La2Se2S (P-6m2): strain normal to the plane as controlled by biaxial strain in the (10-10) plane

Using PBE in VASP 6.6.1, the biaxial strain in the (10-10) plane was adjusted from run to run to bring the strain normal to the plane of La2Se2S (P-6m2) to 1.336 %, within 0.200 %. The available settings are limited to -2.4, -1.2, +1.2 and +2.4 %.

The first run, at +2.4 %, gives −2.510 %.

The current value is too low, and a crystal that is stretched in a plane usually gets thinner across it. The search therefore continued with +1.2 %, which produced −1.265 %.

On a straight-line estimate the target falls at about −1.3 %, so the next run is at the nearest setting, −1.2 %. It gives 1.241 %.

This is within the tolerance of the target, so the search ends here.